## Biaxial strain in the (100) plane needed to reach a target mean nearest-neighbour distance in SrPt2As2 (P4/nmm)

The task is to find the biaxial strain in the (100) plane at which SrPt2As2 (P4/nmm) has a mean nearest-neighbour distance of 2.6986 Å, to within 0.0030 Å. The calculations use PET-OMat-S in UPET. Keep in mind that runs exist only for -2.4, -1.6, -0.8 and 0 %, so the answer must be one of these settings.

A first calculation at −1.6 % yields 2.6759 Å.
Because stretching a crystal usually moves its atoms apart, a result that is too low tells us which side to search on. The next run uses 0 % and gives 2.7179 Å.
Drawing a straight line through the last two points gives about −0.74 % for the target. The nearest setting we can use is −0.8 %. It gives 2.6969 Å.
This is within the tolerance, so the search ends here.